How the strain along [100] under uniaxial stress can bring Zr2HfNbO8 (Pmm2) to a wanted density

The aim of this part is to find the strain along [100] under uniaxial stress at which the density of Zr2HfNbO8 (Pmm2) reaches 7.342 g/cm³, to within 0.008 g/cm³, using PET-MAD-S 1.6 calculations in UPET 0.3.1. Only the settings -3, -1.5, 0, +1.5 and +3 % were available for the runs.

The search begins at +1.5 %, where the result is 7.277 g/cm³. It is known that stretching a crystal usually lowers its density. As the current value was too low, this pointed towards 0 %, and that run returned 7.319 g/cm³. The last two runs give a straight line that meets the target at roughly -0.8 %, and the run at the closest available setting, -1.5 %, gives 7.359 g/cm³. Neither -1.5 % nor 0 % meets the tolerance, although the target of 7.342 g/cm³ lies between their results and the two settings are neighbours. The closest result is 7.359 g/cm³, from -1.5 %. Drawing a straight line between both results gives about -0.9 % for the target.